Finding the biaxial strain in the (001) plane that gives VAlFe2 (Heusler) a chosen strain normal to the plane

The question here is which biaxial strain in the (001) plane brings the strain normal to the plane of VAlFe2 (Heusler) to -0.204 %, with a tolerance of 0.050 %. The runs were done with SCAN in VASP. Keep in mind that runs can be done only at -1, -0.5, +0.5 and +1 %.

The search begins with a run at -1 %, which gives 0.474 %. So far the result is too high, and a crystal that is stretched in a plane usually gets thinner across it. That points to -0.5 % as the next setting. It gives 0.232 %.

A straight line through the two latest results hits the target at about +0.40 %. The closest setting is +0.5 %, with a result of -0.229 %. This is within the tolerance, so the search ends here.